This entry determines, by GFN1-xTB calculations in tblite, the pressure at which Al4SbAsP2 (Pmm2) attains a density of 3.610 g/cm³ within 0.020 g/cm³. Only the settings 0, 2, 4 and 8 GPa are open to calculation.

At 8 GPa the result is 3.756 g/cm³.
With the value too high at this point, I use the fact that pressure raises the density. Accordingly I run 2 GPa next, which gives 3.529 g/cm³.
From the last two runs, a straight line points to about 4.1 GPa. At 4 GPa, the nearest available setting, the result is 3.611 g/cm³.
The result falls inside the tolerance, and I stop the search at this point.